Which pressure brings the lattice parameter a of MoSi2 (I4/mmm) to 3.188 Å, within 0.002 Å? The answer is sought with SCAN in VASP. Calculations are available only at the following settings: 0, 2.5, 5 and 7.5 GPa.

We start at 2.5 GPa and obtain 3.181 Å.

So far the result is too low. It is known that pressure usually shortens the lattice parameters. The search therefore continues with 0 GPa and obtains 3.193 Å. No available setting reaches the tolerance. The results for 0 GPa and 2.5 GPa, which are neighbours, lie on either side of the target of 3.188 Å. Choosing the closer one gives 0 GPa with 3.193 Å. On a straight line between them the target lies at about 1.0 GPa.